At which biaxial strain in its plane does the band gap of LiBr (single layer) come to 5.397 eV, within 0.010 eV? This is answered with calculations in SIESTA 5.4.2, using PBEsol. We can run calculations at the following settings only: 0, +0.8, +1.6 and +3.2 %.

The search starts at 0 %. The result is 5.604 eV. With the starting setting at the edge of what is available and its result above the target, the search can only proceed in one direction. It moves to +0.8 %, where the calculation returns 5.549 eV. A straight line through the last two runs reaches the target at about +3.01 %. The nearest available setting is +3.2 %. It gives 5.396 eV. The result falls inside the tolerance. The search is complete.